# Biaxial strain in its plane as a control on the minimum direct gap of Sb4Se3S3 (single layer)

We ask at which biaxial strain in its plane the minimum direct gap of Sb4Se3S3 (single layer) reaches 1.250 eV, within 0.007 eV, and answer this with PBE calculations in GPAW. It should be kept in mind that the calculations were restricted to -1, 0, +1 and +2 %.

We begin at 0 %, where the calculation yields 1.223 eV.

As the result is too low and the direction of change is not yet known, a second calculation at −1 % follows, giving 1.248 eV. With the result now inside the tolerance, the search ends. It required two runs in all.